**Dependence of the density of Hg5Te4Se (Cm) on biaxial strain in the (001) plane**

Problem: find the biaxial strain in the (001) plane at which the density of Hg5Te4Se (Cm) reaches 8.13 g/cm³ within 0.01 g/cm³. The density is calculated with Stillinger-Weber in LAMMPS 22 Jul 2025. Only the settings -0.5, 0, +0.5 and +1 % can be computed.

Starting at +0.5 %, the result is 8.10 g/cm³. The current result is too low, and stretching a crystal usually lowers its density. The search therefore moves to −0.5 %. Result: 8.17 g/cm³. Assuming a straight line through the last two results, the target lies near +0.07 %. The run is made at the closest available setting, 0 %, and gives 8.13 g/cm³. With this result the target of 8.13 g/cm³ is reached within the tolerance, and the search stops.